We look for a maximum zone-centre phonon frequency without LO shift of 482 cm⁻¹, within 10 cm⁻¹, among 11 crystals of two elements. Each candidate is calculated separately. The method is SevenNet-0, the program SevenNet. Each candidate's mean atomic mass is known in advance. It is listed below.

| candidate | structure | mean atomic mass (u) |
|---|---|---|
| Al2O3 | R3m | 20.39 |
| ZrO2 | I4_1/amd | 41.07 |
| GdS | rock salt | 94.66 |
| ScN | rock salt | 29.48 |
| YN | rock salt | 51.46 |
| Ta2S5 | Cmmm | 74.60 |
| SrF2 | fluorite | 41.87 |
| CoSi | CsCl type | 43.51 |
| Li3P | P6/mmm | 12.95 |
| Co2Ni | CdI2 type | 58.85 |
| VS | NiAs type | 41.50 |

Earlier results for crystals of two elements show a pattern. Those with a higher mean atomic mass mostly have a lower maximum zone-centre phonon frequency without LO shift. We use this to choose the next candidate. We begin with ScN and obtain 217 cm⁻¹. Too low. We need a lower mean atomic mass, so we take Li3P (12.95 u). It gives 475 cm⁻¹. This crystal meets the target of 482 cm⁻¹. The search ends after two runs.